**A search among crystals of two elements for a given band gap**

The goal is a band gap of 1.13 eV, within 0.10 eV, among 12 crystals of two elements. The candidates are calculated one by one with r2SCAN+rVV10 in the unnamed code.

Below is the shortest interatomic distance of every candidate as obtained in earlier calculations.

```
candidate     structure  shortest distance (Å)
Tl2S              P-3m1                   2.91
HgI2       2H-MoS2 type                   3.06
SnS            GeS type                   2.64
SnS2          CdI2 type                   2.57
CrCl3               R-3                   2.34
WSe2       2H-MoS2 type                   2.53
TaS2          CdI2 type                   2.47
GeSe           GeS type                   2.56
BN                 Fmm2                   1.44
GaSe           P6_3/mmc                   2.43
NiI2               R-3m                   2.74
MoS2       3R-MoS2 type                   2.40
```

Earlier results for crystals of two elements show that those with a larger shortest interatomic distance mostly have a smaller band gap, and this guides which candidate to try next. The first candidate is NiI2, and its band gap comes out as 0.93 eV. Below target. The next choice is SnS, with a smaller shortest interatomic distance of 2.64 Å. Its result is 1.02 eV. From a straight line through the previous two points, the target should correspond to a shortest interatomic distance near 2.52 Å. WSe2, with 2.53 Å, is the closest candidate left and comes out at 1.12 eV. With this result the search is complete, as this crystal is the one we set out to find.